**Finding the biaxial strain in the (001) plane that gives Ga2SbAs (P-4m2) a prescribed mean nearest-neighbour distance**

Calculations with RPBE+SOC in the unnamed plane-wave code are used to determine the biaxial strain in the (001) plane at which the mean nearest-neighbour distance of Ga2SbAs (P-4m2) equals 2.6035 Å, within 0.0008 Å. It is assumed that runs are possible at -0.5, 0, +0.5 and +1 % and at no other settings.

The first run, at 0 %, gives 2.5923 Å. It is known that stretching a crystal usually moves its atoms apart. With the current value too low, the setting is therefore moved to +0.5 %, and 2.5979 Å is obtained. The linear estimate from the last two runs is about +1.00 %. Since +1 % is the nearest available setting, it is chosen, and it gives 2.6036 Å. This is within the tolerance, and the search is ended.